For BaTe (rock salt), the strain along [001] under uniaxial stress giving a density of 5.227 g/cm³ within 0.005 g/cm³ is searched for, using PBEsol as implemented in VASP. The settings considered here are restricted to -0.75, 0, +0.75 and +1.5 %.

An initial run is made at 0 % and results in 5.258 g/cm³. It is known that stretching a crystal usually lowers its density. With the current value too high, the calculation was therefore repeated at +0.75 %, which yielded 5.226 g/cm³. The result is therefore sufficiently close to the target of 5.227 g/cm³, and no further runs were needed. By interpolation between the runs, the target of exactly 5.227 g/cm³ is placed at about +0.727 %.